The mean nearest-neighbour distance of NiSi (Pnma) as a function of thickness of a film with (001) faces

Calculations with PBEsol in the unnamed plane-wave code are used to find the thickness of a film with (001) faces at which the mean nearest-neighbour distance of NiSi (Pnma) comes to 2.252 Å, to within 0.002 Å. Calculations are available only at 5.5, 8.3, 11 and 13.8 Å.

The first run, at 13.8 Å, gives 2.259 Å. A value that is too high at the very edge of the range leaves only one direction open. Accordingly, 8.3 Å is tried next, with a result of 2.252 Å. The value is thus close enough to the target of 2.252 Å, and the search concludes.